### Finding the share of Se replaced by Te that gives Zn5Se2S3 (C2) the wanted mean nearest-neighbour distance

At which share of Se replaced by Te does the mean nearest-neighbour distance of Zn5Se2S3 (C2) reach 2.375 Å, within 0.002 Å? We answer this with calculations using PBEsol in the unnamed code. One practical point before we go on: calculations can be done only at 0, 25, 50, 75 and 100 %.

At 25 %, the first calculation gives 2.354 Å. Too low. To see which way the value moves, we need a second run, this time at 75 %. It gives 2.375 Å. This result is within the tolerance, and we are done after two runs.